# Selecting one of the crystals that contain gallium by its band gap

This memo covers a search through 12 crystals that contain gallium for a band gap of 1.12 eV, with a tolerance of 0.10 eV. I run PBE calculations in GPAW 26.7.0 on one candidate at a time. All structures used here had already been relaxed with PBEsol.

Known values of the mean atomic mass for all candidates:

<table>
<tr><th>candidate</th><th>structure</th><th>mean atomic mass (u)</th></tr>
<tr><td>AlGa7As5P3</td><td>Pm</td><td>61.41</td></tr>
<tr><td>Ga5SbAs6</td><td>Pmm2</td><td>76.66</td></tr>
<tr><td>Al2Ga2Bi2O9</td><td>Pbam</td><td>50.36</td></tr>
<tr><td>GaSb2AsP2</td><td>Imm2</td><td>75.02</td></tr>
<tr><td>GaInTeSe</td><td>Fmmm</td><td>97.78</td></tr>
<tr><td>GaAl3As4</td><td>Amm2</td><td>56.29</td></tr>
<tr><td>Al2GaNi2</td><td>P3m1</td><td>48.21</td></tr>
<tr><td>MgGa2O4</td><td>Imma</td><td>32.54</td></tr>
<tr><td>Al5GaAs6</td><td>P3m1</td><td>54.51</td></tr>
<tr><td>GaAg2</td><td>P-62m</td><td>95.15</td></tr>
<tr><td>Al2GaInO6</td><td>P-6m2</td><td>33.45</td></tr>
<tr><td>Ga3As2P</td><td>P6_3mc</td><td>65.00</td></tr>
</table>

Earlier results for crystals that contain gallium show that those with a higher mean atomic mass mostly have a smaller band gap. This relation guides the choice among the candidates. First run: GaAg2, giving 0.00 eV. Below the target, so next comes GaSb2AsP2, whose mean atomic mass is lower at 75.02 u. It gives 0.00 eV. That is too low, so the next candidate should have a lower mean atomic mass. I chose Al5GaAs6, whose mean atomic mass is 54.51 u. It gives 1.24 eV. A straight line through the last two results puts the target at a mean atomic mass of about 56.49 u. Of the remaining candidates, GaAl3As4 comes nearest (56.29 u), and it gives 1.17 eV. The result meets the target value 1.12 eV, so this is the crystal I was looking for.